The target is a mean nearest-neighbour distance of 3.0599 Å for SrSe (rock salt), within 0.0040 Å. The setting to vary is the pressure. Each run uses rSCAN in GPAW. The search is limited to the settings 0, 1, 2 and 4 GPa.

We start at 0 GPa. The result is 3.1348 Å. The value so far is too high. We know that pressure usually brings the atoms closer together. The next setting is therefore 2 GPa. It gives 3.0927 Å. Draw a straight line through the last two points. It meets the target near 3.6 GPa. At 4 GPa, the closest setting, we get 3.0571 Å. This matches the target of 3.0599 Å within the tolerance. The search ends after three runs.